For In2TeC (R3m), the question is which biaxial strain in the (0001) plane yields a strain normal to the plane of 0.894 % within 0.100 %. Calculations with PBEsol, carried out in SIESTA 5.4.2, provide the answer. It should be kept in mind that the calculations were restricted to -2, -1, +1 and +2 %.

Starting at +2 %, the result is -0.947 %. The current value is too low, and the physics offers a clear guide here: a crystal that is stretched in a plane usually gets thinner across it. Following this, the search turns to +1 %, where the value is -0.472 %. A straight line through the last two runs reaches the target at about -1.9 %. The nearest available setting is -2 %, which gives 0.953 %. This meets the target of 0.894 % within the tolerance, which concludes the search after three runs.